Among 12 crystals that contain zinc, one with a minimum direct gap of 0.357 eV, within 0.070 eV, is sought. Calculations use WC in GPAW, for one candidate at a time. The geometries come from an earlier relaxation with PBEsol.

For all candidates, the mean atomic mass is known in advance. It is given below.

| candidate | mean atomic mass (u) |
|---|---|
| ZnHgSeS (R3m) | 94.3 |
| Zn3P2 (P4_2/nmc) | 51.6 |
| ZnCdHgS3 (P3m1) | 79.1 |
| ZnO (P4_2/mnm) | 40.7 |
| ZnS (P6_3mc) | 48.7 |
| ZnSe (P6_3mc) | 72.2 |
| ZnO (P6_3mc) | 40.7 |
| ZnGa4CdO8 (F-43m) | 41.8 |
| MgZn2Se3 (P3m1) | 65.3 |
| Zn2HgS3 (P3m1) | 71.3 |
| ZnBe2N2 (P-3m1) | 22.3 |
| Zn2HgSe2S (I-4m2) | 86.9 |

In earlier results for crystals that contain zinc, the mean atomic mass and the minimum direct gap mostly move in opposite directions. A higher mean atomic mass thus points to a smaller minimum direct gap. This guides the choice.

The first candidate is ZnSe. Its minimum direct gap comes out at 1.216 eV.

This lies above the target. We therefore try ZnHgSeS, whose mean atomic mass is higher, at 94.3 u. Its result is 0.202 eV.

The last two results suggest, on a straight line, a mean atomic mass of about 90.9 u. So Zn2HgSe2S comes next, with 86.9 u. It gives 0.380 eV.

This crystal meets the target of 0.357 eV. No more candidates need testing.